Finding the strain along [010] under uniaxial stress that gives Ba3Ti2SnO9 (Cmm2) a chosen density

The question here is which strain along [010] under uniaxial stress brings the density of Ba3Ti2SnO9 (Cmm2) to 6.09 g/cm³, with a tolerance of 0.01 g/cm³. The runs were done with SevenNet-l3i5 in SevenNet 0.13.0. The set of possible settings is limited to -1.2, 0, +1.2 and +2.4 %.

At -1.2 %, the first result is 6.19 g/cm³. Because stretching a crystal usually lowers its density, a value that is too high calls for 0 % next. This run gives 6.16 g/cm³. From the last two runs, a linear estimate places the target at about +2.8 %. At +2.4 %, the nearest available setting, we obtain 6.09 g/cm³. This result is close enough to 6.09 g/cm³, so we stop here.

The following table gives each of these runs in turn, from first to last.

| strain (%) | density (g/cm³) |
|---|---|
| -1.2 | 6.19 |
| 0 | 6.16 |
| 2.4 | 6.09 |